### Selecting one of the crystals of three elements by its minimum direct gap

Calculations with GLLB-SC in GPAW 26.7.0 were made one candidate at a time to find which of 10 crystals of three elements had a minimum direct gap of 6.8 eV, with a tolerance of 0.2 eV. Relaxation of the crystal structures had been carried out earlier, with PBEsol. The table below lists the mean atomic mass of the candidates, which was known before the search began.

```
candidate  structure  mean atomic mass (u)
ZnSiO3          Imm2                  28.3
SiGe3C4        P-43m                  36.8
KHS           P2_1/m                  24.1
Ca3SbN         Pm-3m                  51.2
HfSi2N4          R3m                  41.5
SiGeO4        C222_1                  27.5
Sc4Te3Se3         C2                  80.0
Ba4Bi2O       I4/mmm                 140.5
TiGeO4          P6_3                  30.7
GeSnO4        I4_1/a                  42.6
```

Among crystals of three elements, a higher mean atomic mass had mostly gone with a smaller minimum direct gap in earlier results. The choice of candidates followed this trend. The first candidate was Ba4Bi2O, whose minimum direct gap came out at 1.5 eV. As the value was below the target, Ca3SbN was calculated next, having a lower mean atomic mass, 51.2 u. It gave 1.6 eV. Since the result was too low, the search moved to KHS, a crystal with a lower mean atomic mass of 24.1 u. Its value was 6.7 eV. This crystal matched the target, and the search was complete after three runs.